## Screening of crystals of two elements for a given minimum direct gap

This search aims to identify, among 11 crystals of two elements, one whose minimum direct gap equals 2.05 eV within 0.09 eV. The minimum direct gap of each candidate is computed individually with WC in FLEUR. The geometries were not optimized with the present method. They had been relaxed with HSE06 in advance. The table below gives the known mean atomic mass of every candidate.

\begin{tabular}{lrr}
\hline
candidate & structure & mean atomic mass (u) \\
\hline
LiO & P4\_2/mnm & 11.5 \\
CdBr2 & fluorite & 90.7 \\
GeS2 & I-42d & 45.6 \\
SiS2 & I-42d & 30.7 \\
GeO2 & Pbcn & 34.9 \\
SiC & P6\_3mc & 20.0 \\
SnS2 & Fd-3m & 60.9 \\
ZnTe & wurtzite & 96.5 \\
BaO2 & I4/mmm & 56.4 \\
NaO & P4\_2/mnm & 19.5 \\
ZnTe & P6\_422 & 96.5 \\
\hline
\end{tabular}

Among crystals of two elements, earlier results indicate that a higher mean atomic mass mostly goes with a smaller minimum direct gap. The search uses this as a guide.

The first crystal taken up is ZnTe (P6_422), and its minimum direct gap is found to be 0.29 eV. This is below the target, so a crystal with a lower mean atomic mass is taken next. The choice is GeS2, whose mean atomic mass is 45.6 u, and it gives 2.67 eV. A linear estimate through the last two points indicates a mean atomic mass of about 58.9 u for the target. The remaining candidate nearest to this is SnS2, at 60.9 u, which gives 1.26 eV. A straight line through the last two results puts the target at a mean atomic mass of about 52.3 u. Of the remaining candidates, BaO2 comes closest (56.4 u), and it gives 2.09 eV. This crystal is therefore the one sought, and the search ends here.